## Dependence of the volume per atom of GaN (wurtzite) on strain along [11-20] under uniaxial stress

This section finds, by PBE calculations in VASP, the strain along [11-20] under uniaxial stress at which the volume per atom of GaN (wurtzite) comes within 0.01 Å³ of 11.83 Å³. Calculations are available only at -1.2, 0, +1.2 and +2.4 %.

The search begins at 0 % with a result of 11.77 Å³. The result is too low. The next setting, +2.4 %, was taken on the side indicated by the fact that stretching a crystal usually gives it more volume. It gave 11.91 Å³. The straight line through the previous two results meets the target at roughly +1.0 %, so the next run is at +1.2 %, the closest setting available. It gives 11.84 Å³. This is within the tolerance of the target, and the search ends.